This section determines the biaxial strain in the (0001) plane for which TiSi6C7 (R3m) has an in-plane stress of 3.34 GPa, with a tolerance of 0.80 GPa. The calculations were done with VASP at the PBEsol level. Settings other than -1.5, -0.75, +0.75 and +1.5 % cannot be run.

A first calculation at +1.5 % yields 7.55 GPa. More stretching needs more tensile stress, and the value so far is too high. The next run accordingly uses −0.75 % and yields −4.15 GPa.

The linear estimate is +0.69 %. The next run is therefore at +0.75 %, and it gives 3.90 GPa. The deviation from the target is within the tolerance, which ends the search.

For reference, the runs are tabulated below in the order in which they were carried out.

```
strain (%)	in-plane stress (GPa)
1.5	7.55
-0.75	-4.15
0.75	3.90
```